The question addressed here is which pressure brings the volume per atom of Hf3Nb2C5 (R-3m) to 11.589 Å³, to within 0.020 Å³, and it is answered by a series of PBEsol calculations with the unnamed plane-wave code. Runs are available at 0, 2.5, 5 and 10 GPa and at no other setting.

We begin at 0 GPa, where the calculation yields 11.695 Å³.
As the current result is too high and pressure lowers the volume per atom, the search continues on the side this indicates, with 2.5 GPa. That run gives 11.593 Å³.
This lies within the tolerance around the target of 11.589 Å³, so the search ends here after two runs.